Searching films with (101) faces for a wanted band gap

We search 8 films with (101) faces for one with a band gap of 1.72 eV, allowing 0.20 eV either way. Each candidate is calculated on its own, with r2SCAN+D3(BJ) in the unnamed code.

Before we start, it helps to look at the mean nearest-neighbour distance of each candidate. These values come from earlier calculations:

| candidate | crystal structure | film | mean nearest-neighbour distance (Å) |
|---|---|---|---|
| SiO2(101) | rutile | 9.0 Å | 1.6770 |
| ZrO2(101) | P4_2/nmc | 5.9 Å | 2.0885 |
| SnO2(101) | rutile | 10.8 Å | 2.0218 |
| BeO(101) | P4_2/mnm | 4.6 Å | 1.5166 |
| Cu2PS4(101) | I-42m | 13.8 Å | 2.1000 |
| Zr5S2O8(101) | – | 15 Å, S at the surface | 2.1642 |
| NbRh(101) | P4/mmm | 6.8 Å | 2.7137 |
| Zr5Se2O8(101) | – | 15 Å, Se at the surface | 2.1830 |

Earlier results for films with (101) faces show that those with a larger mean nearest-neighbour distance mostly have a smaller band gap. We use this to guide our choice. We begin with BeO(101), and the result is 6.00 eV. We are above the target, which points to a larger mean nearest-neighbour distance. The next candidate is Zr5Se2O8(101), with a mean nearest-neighbour distance of 2.1830 Å, and it gives 1.64 eV. This is the one we were after, with the target of 1.72 eV met, and the search ends after two runs.